It is to be determined which of 13 crystals that contain iodine reaches a maximum zone-centre phonon frequency without LO shift of 141 cm⁻¹, with a tolerance of 30 cm⁻¹. The calculations are run one candidate at a time in MACE 0.3.16, with MACE-MPA-0+D3(BJ). The volume per atom of each candidate, known from earlier calculations, is listed in the table below.

```
candidate	structure	volume per atom (Å³)
MgZnI4	P2/m	32.498
Cd2PbI6	R3m	37.088
AgAuI2O8	R3m	32.647
LiInI2Br2	P2/m	30.319
RbPbI3	cubic perovskite	49.989
AuI	P4_2/ncm	31.617
Sb2IBrO2	P4mm	21.495
AgIO4	I-42m	16.380
BaIBr	half-Heusler	42.303
GaCuI4	P2/m	30.296
Bi2SI2O	P-4m2	27.136
LiBiI4	C2/m	36.586
HfTiI8	C2	38.481
```

Previous calculations on crystals that contain iodine mostly show a lower maximum zone-centre phonon frequency without LO shift for those with a larger volume per atom. The search was guided accordingly.

1. A first calculation for RbPbI3 yields 78 cm⁻¹.
2. Since the value is too low, a smaller volume per atom is looked for. BaIBr (42.303 Å³) is chosen and gives 89 cm⁻¹.
3. With the result below the target, Cd2PbI6 is calculated next, as its volume per atom of 37.088 Å³ is smaller. This yields 143 cm⁻¹.

This crystal matches the target of 141 cm⁻¹ within the tolerance and is taken as the result of the search.